Exercise: finding a wanted mean nearest-neighbour distance among crystals that contain gold

The task is to find, among 14 crystals that contain gold, a crystal with a mean nearest-neighbour distance of 2.801 Å, within 0.020 Å. The mean nearest-neighbour distance is computed for one candidate after another, using HSE06 in the unnamed plane-wave code. We already have the mean atomic mass for each crystal. It is shown in the table.

| candidate | mean atomic mass (u) |
|---|---|
| CuAuSn (I4/mmm) | 126.4 |
| Al8AgAu4Pt3 (P1) | 106.1 |
| SrCuAuGe2 (I-4m2) | 98.7 |
| NiAuPd4Sn2 (Pmmm) | 114.8 |
| Al2AgAuS4 (I-4) | 60.9 |
| TiAu4 (I4/m) | 167.1 |
| AuSi4 (Ccce) | 61.9 |
| ZrAu7Pt (Imm2) | 185.0 |
| LiAu8 (I4/mmm) | 175.9 |
| Al8Ag3Au4Pt (P1) | 95.2 |
| In4AuPd (P4/mmm) | 127.1 |
| ZnAu2SiSe2S2 (C2) | 88.7 |
| AlCd2AuSe4 (I-42m) | 95.6 |
| AuPdSn4 (P4/mmm) | 129.7 |

Earlier results give us a guide for crystals that contain gold. The mean atomic mass and the mean nearest-neighbour distance mostly rise together in them. So a higher mean atomic mass points to a larger mean nearest-neighbour distance.

Step 1: calculate Al2AgAuS4. The result is 2.334 Å. The result falls short of the target. The next candidate should have a higher mean atomic mass. We take TiAu4, whose mean atomic mass is 167.1 u, and obtain 2.798 Å. The result agrees with the target 2.801 Å within the tolerance. The search ends with this crystal after two runs.